Our task is to find the biaxial strain in the (001) plane for which the in-plane stress of GeSn (zinc blende) comes to 2.768 GPa, allowing a deviation of 0.300 GPa. The calculations are done with LDA in CP2K 2026.2. The calculations can only be run at the following settings: -3, -1.5, +1.5 and +3 %.

Our first calculation is at -3 %. The result is -3.341 GPa.

The result so far is too low. Since more stretching needs more tensile stress, the next setting should lie on the side that corrects this, so we ran -1.5 %, which gave -1.570 GPa.

Drawing a straight line through the last two results, we expect the target near +2.2 %. We take the closest setting we can, +1.5 %, and get 1.375 GPa.

A linear estimate from the last two runs puts the target at roughly +2.9 %. The nearest setting available is +3 %, and the run there yields 2.567 GPa.

That is close enough to the target of 2.768 GPa, and no further runs were needed. In total the search took four runs.